We seek a crystal with a change in volume per atom of 0.84 %, within 0.10 %, among 13 point defects in crystals that contain gallium. Each candidate is calculated in turn with PBE+D3(BJ), using the unnamed code. The starting point is the distance to the site's neighbours of each candidate, taken from earlier calculations. The table lists them.

| candidate | crystal structure | defect | mean distance to neighbours (Å) |
|---|---|---|---|
| Ga2In2TeSe3 | R3m | As-doped, cell of 32 atoms | 2.465 |
| Ga4TeSe2S | P3m1 | I-doped, cell of 32 atoms | 2.810 |
| Al2Ga2Se3S | P3m1 | 25% Cl | 2.668 |
| Ga3InSe2S2 | P3m1 | Al-doped, cell of 32 atoms | 2.352 |
| GaSe | P-6m2 | 6.25% Ge | 2.547 |
| GaIn3Se2S2 | P3m1 | P-doped, cell of 32 atoms | 2.510 |
| GaInTeSe | R3m | I-doped, cell of 28 atoms | 2.847 |
| GaS | P6_3mc | Bi-doped, cell of 48 atoms | 2.746 |
| Ga2In2Se3S | P3m1 | 12.5% Pb | 2.725 |
| Ga8Te2Se3S3 | P3m1 | Ge-doped, cell of 48 atoms | 2.628 |
| Ga3InS4 | P3m1 | Pb-doped, cell of 32 atoms | 2.688 |
| GaInS2 | R3m | Cd-doped, cell of 28 atoms | 2.542 |
| GaIn3S4 | P3m1 | Sn-doped, cell of 32 atoms | 2.629 |

Earlier results for point defects in crystals that contain gallium show that a larger distance to the site's neighbours mostly goes with a larger change in volume per atom. This trend guides the choice of candidates.

First, I-doped Ga4TeSe2S is examined. Its change in volume per atom is 3.27 %. The result is above the target. Moving to a smaller distance to the site's neighbours leads to GaSe with 6.25% Ge, whose distance to the site's neighbours is 2.547 Å. The calculation gives 0.79 %. This crystal meets the target of 0.84 % within the tolerance. Two runs were needed in total.